The aim is to find the strain along [100] under uniaxial stress at which the transverse strain of In4SbAs3 (Cm) reaches -0.213 %, within 0.040 %. Calculations with PET-OMAD-S+D3(BJ) in UPET are used. Runs can be made at -1.6, -0.8, +0.8 and +1.6 % and at no other settings.

A first run at +1.6 % gives -0.438 %.

As the value is too low and a crystal that is stretched in one direction usually shrinks across it, the next run uses -0.8 %. The result is 0.198 %.

Fitting a straight line to the last two runs puts the target near +0.75 %. At +0.8 %, the nearest available setting, the result is -0.223 %.

This lies within the tolerance, and the search is complete.